### Search among crystals that contain tin by minimum direct gap

Which of 11 crystals that contain tin has a minimum direct gap of 3.13 eV, within 0.10 eV? The minimum direct gap is calculated for one candidate at a time with PBE in Quantum ESPRESSO 7.5. The mean atomic mass, already known, is listed for each candidate below.

| candidate | structure | mean atomic mass (u) |
|---|---|---|
| SnPb2TeS2 | I4mm | 121 |
| BaTiSnPbO6 | P4_2/mmc | 61 |
| Cs2CaSnBr6 | P4/mmm | 90 |
| CsSnI2Cl | Pmmm | 108 |
| SiSn6O8 | P6_3mc | 58 |
| GeSn2N4 | Pm | 52 |
| ZrHfSnO6 | P3m1 | 54 |
| KAgSnF6 | F-43m | 42 |
| Si3SnO8 | Cmmm | 28 |
| SnPbSeS | R3m | 109 |
| SnSiO4 | C222_1 | 35 |

For crystals that contain tin, earlier results point to a trend: a higher mean atomic mass mostly comes with a smaller minimum direct gap. The choice of candidates follows it.

1. A first calculation, for SiSn6O8, yields a minimum direct gap of 1.89 eV.
2. For Si3SnO8, chosen for its lower mean atomic mass of 28 u after a result that was too low, the calculation gives 3.10 eV.

That is close enough to 3.13 eV, so the search stops after two runs.